Arsenic-doped crystals and their substitution energies: finding the one we needed

Among 13 arsenic-doped crystals, we looked for a crystal whose substitution energy came to 5.966 eV, to within 0.200 eV, running r2SCAN in the unnamed code for one candidate at a time. The table below gave the distance to the site's neighbours for every candidate, taken from earlier calculations.

\begin{tabular}{lrrr}
\hline
candidate & crystal structure & defect & mean distance to neighbours (Å) \\
\hline
Sc3InN2 & P6\_3/mmc & As-doped, cell of 36 atoms & 2.51 \\
Sc3GeN2 & P6\_3/mmc & As-doped, cell of 36 atoms & 2.51 \\
KZn2BBr2O3 & R32 & As-doped, cell of 36 atoms & 2.03 \\
Ru & hcp & As-doped, cell of 36 atoms & 2.71 \\
Zn3Hg2S5 & R3m & As-doped, cell of 30 atoms & 2.41 \\
HgS & zinc blende & As-doped, cell of 54 atoms & 2.50 \\
MgTe & R3m & As-doped, cell of 42 atoms & 2.67 \\
CdHg2Se2S & Cmc2\_1 & As-doped, cell of 36 atoms & 2.57 \\
PbTiO3 & P4mm & As-doped, cell of 30 atoms & 2.39 \\
ZnS & P6\_3mc & As-doped, cell of 32 atoms & 2.57 \\
SiGe & zinc blende & As-doped, cell of 32 atoms & 2.44 \\
ZrTiSi4 & Amm2 & As-doped, cell of 30 atoms & 2.79 \\
In4CuAg3Te8 & P-4 & As-doped, cell of 32 atoms & 2.54 \\
\hline
\end{tabular}

Among arsenic-doped crystals, earlier results showed a larger distance to the site's neighbours mostly going with a lower substitution energy, and that guided which candidate we picked.

Our first calculation was for As-doped In4CuAg3Te8 and gave a substitution energy of 0.954 eV. To bring the value up, the next pick had a smaller distance to the site's neighbours. It was As-doped KZn2BBr2O3, whose distance to the site's neighbours was 2.03 Å, and the result was 5.854 eV. So this crystal was the one, and the search ended.